### Matching a required lattice parameter a within crystals of the NiAs type

The task is to find, among 13 crystals of the NiAs type, one whose lattice parameter a equals 2.8896 Å within 0.0600 Å. Each candidate is calculated in turn with UPET at the PET-OMAD-S level.

For each candidate, the mean atomic mass is available in advance, as shown below.

```
candidate,mean atomic mass (u)
CoS,45.5
RhSn,110.8
NbAs,83.9
RhBi,155.9
PtGe,133.9
CuBi,136.3
CuPt,129.3
InP,72.9
PtBi,202.0
OsSi,109.2
AlAg,67.4
MgO,20.2
CoSb,90.3
```

In earlier results for crystals of the NiAs type, the mean atomic mass and the lattice parameter a mostly rise together: a higher mean atomic mass is accompanied by a larger lattice parameter a. The choice of candidates follows this trend.

The first candidate is PtGe, and its lattice parameter a comes out as 3.8119 Å. The value exceeds the target. Next, CoS is chosen for its lower mean atomic mass (45.5 u), and 3.3119 Å is obtained. As the value lies above the target, MgO is selected, having a lower mean atomic mass of 20.2 u. It gives 2.9358 Å. The search is ended here, since this crystal is the one sought. It was found after three runs.